For Sc2InN3 (C2/m), find the biaxial strain in the (001) plane at which the density comes to 5.782 g/cm³ within 0.008 g/cm³. Each run is a calculation with SevenNet-0 in SevenNet. Only the following settings are available: -2.4, -1.6, -0.8 and 0 %.

Run one is made at 0 % and gives 5.723 g/cm³.

So far the result is too low, and stretching a crystal usually lowers its density. This points to −1.6 % as the next setting. It gives 5.830 g/cm³.

Next comes −0.8 %, the available setting nearest to −0.88 %, where a straight line through the last two runs reaches the target. It gives 5.777 g/cm³.

Since this lies within the tolerance of the target value, no further runs are needed.